My goal was to find, among 9 crystals that contain aluminium, one whose density comes to 3.112 g/cm³ within 0.090 g/cm³. I ran PET-OMAD-S calculations in UPET for one candidate at a time.

These are the candidates, each with its known mean atomic mass:

| candidate | structure | mean atomic mass (u) |
|---|---|---|
| AlGa3AsP3 | Cm | 50.50 |
| AlInTe3 | R-3 | 104.92 |
| Al2B2PN3 | Amm2 | 18.57 |
| AlGa2InSb4 | Cm | 96.04 |
| YAl2InN4 | Pmmm | 39.21 |
| Zr2ZnAl2Ni | C2/m | 60.08 |
| Ga3AlAs4 | Pm-3m | 66.98 |
| Al3GaSb2P2 | R3m | 57.02 |
| Nb4AlRuC2 | P-3m1 | 65.46 |

I chose with one rule in mind: for crystals that contain aluminium, earlier results show the mean atomic mass and the density mostly rise together, so a higher mean atomic mass points to a higher density.

The first crystal I calculated was Zr2ZnAl2Ni, which gave 6.065 g/cm³.

That was too high. I tried Al2B2PN3 next, with a mean atomic mass of 18.57 u, which is lower, and found 3.115 g/cm³.

That makes this the crystal I was after, matching 3.112 g/cm³ closely enough.